Finding the pressure that gives GaCuAg5Sn (Pmm2) the wanted density

The aim here is to find the pressure at which GaCuAg5Sn (Pmm2) has a density of 9.56 g/cm³, within 0.04 g/cm³. The calculations use PET-OMat-S in UPET 0.3.1. The available runs cover 0, 2.5, 5 and 7.5 GPa, and nothing in between or beyond.

A first calculation at 0 GPa comes out at 9.28 g/cm³. So far the result is too low. We know that pressure raises the density, so the search moves to 5 GPa. That run gives 9.80 g/cm³.

Drawing a straight line through the last two results puts the target near 2.7 GPa. The nearest setting we can use is 2.5 GPa, with a result of 9.56 g/cm³. That result is within the tolerance, which ends the search.